Using LDA in SIESTA, we search for the strain along [11-20] under uniaxial stress at which the volume per atom of W2Se3S (P-6m2) equals 18.597 Å³ within 0.020 Å³. You can only run the calculation at the following settings: -3, -2, -1 and 0 %.

The calculation at -3 % comes out at 18.473 Å³. We move to -2 %, since the value so far is too low and stretching a crystal usually gives it more volume. This run gives 18.598 Å³. That is close enough to the target of 18.597 Å³, and we stop after two runs. By interpolation, the setting for exactly 18.597 Å³ is about -2.01 %.